### A screen of crystals with the rutile structure by refractive index

The search covers 9 crystals with the rutile structure, looking for a refractive index of 1.448 with a tolerance of 0.030. Each candidate is calculated separately with PBE in Quantum ESPRESSO.

The table below lists the minimum direct gap of every candidate, taken from earlier calculations.

```
candidate  minimum direct gap (eV)
CdF2                          2.85
TiO2                          1.85
BeF2                          8.70
MgCl2                         4.49
PbCl2                         3.23
CaCl2                         5.33
MgF2                          6.82
HfO2                          3.93
CaF2                          6.76
```

Earlier results for crystals with the rutile structure show that those with a larger minimum direct gap mostly have a lower refractive index, and this guides the choice of candidates. The search opens with HfO2, at 2.138. The next candidate, MgF2, has a larger minimum direct gap of 6.82 eV, chosen because the last result was too high. Its result is 1.415. A straight line through the last two results puts the target at a minimum direct gap of about 6.69 eV. Of the remaining candidates, CaF2 comes nearest with 6.76 eV and gives 1.441. The search therefore ends here, with this crystal as the one sought.